Goal: among 8 crystals of space group P6_222 that contain germanium, one with a density of 12.31 g/cm³, within 0.30 g/cm³. I run PBEsol in the unnamed code on the candidates one after the other.

The table below gives the mean atomic mass of each candidate, which I already had.

| candidate | mean atomic mass (u) |
|---|---|
| GeS2 | 45.58 |
| GeSe2 | 76.86 |
| GeO2 | 34.88 |
| TiGe2 | 64.38 |
| WGe2 | 109.70 |
| TaGe2 | 108.74 |
| VGe2 | 65.40 |
| NbGe2 | 79.39 |

Earlier results for crystals of space group P6_222 that contain germanium show that those with a higher mean atomic mass mostly have a higher density. I use this to choose the next candidate.

I started with VGe2 and got 7.64 g/cm³. To bring the value up I chose TaGe2, whose mean atomic mass of 108.74 u is higher. Its result is 11.42 g/cm³. Too low. I moved to WGe2, whose mean atomic mass is higher (109.70 u), and got 12.20 g/cm³. That matches 12.31 g/cm³ within tolerance, so I have my crystal.